Among 11 crystals of space group P3m1 that contain iridium, which one has a density of 18.64 g/cm³, within 0.20 g/cm³? I find out with PET-OMat-S calculations in UPET, one crystal at a time.

The following table gives the known mean atomic mass of every candidate.

| candidate | mean atomic mass (u) |
|---|---|
| Co2Ir | 103 |
| Ni2Ir2SiGe | 100 |
| Pt2Ir2SiGe | 146 |
| Ta3NbIr8 | 181 |
| Co5Ag6Ir | 95 |
| Co2AgIr | 104 |
| NiIrRu2 | 113 |
| Co7Ir3 | 99 |
| AlCoIr2 | 118 |
| Pd2Ir2SiGe | 116 |
| Al3NiIrRu | 72 |

In earlier results for crystals of space group P3m1 that contain iridium, the mean atomic mass and the density mostly rise together: a higher mean atomic mass usually means a higher density. I let this guide the search.

My first calculation is for Al3NiIrRu, which gives 9.13 g/cm³. Since the value is too low, I move to Pt2Ir2SiGe, whose mean atomic mass is higher at 146 u. The result is 15.41 g/cm³. Too low. The next candidate should have a higher mean atomic mass, so I pick Ta3NbIr8 (181 u), which gives 18.65 g/cm³. So this crystal is the one I wanted, and I stop here.